## Which pressure gives SrFeNO2 (P4/mmm) the wanted lattice parameter a

The aim was to find the pressure at which the lattice parameter a of SrFeNO2 (P4/mmm) reached 3.8869 Å, within 0.0030 Å. Calculations with PBEsol in VASP 6.6.1 were used. Runs were possible only at 0, 2.5, 5 and 7.5 GPa.

A first calculation at 0 GPa returned 3.9345 Å. It is known that pressure usually shortens the lattice parameters. Because the current value was too high, 2.5 GPa was chosen next. It gave 3.9104 Å. A linear estimate from the last two runs put the target near 4.9 GPa. The run at 5 GPa, the closest setting available, gave 3.8870 Å. The tolerance was met at this point, and the search for 3.8869 Å was complete.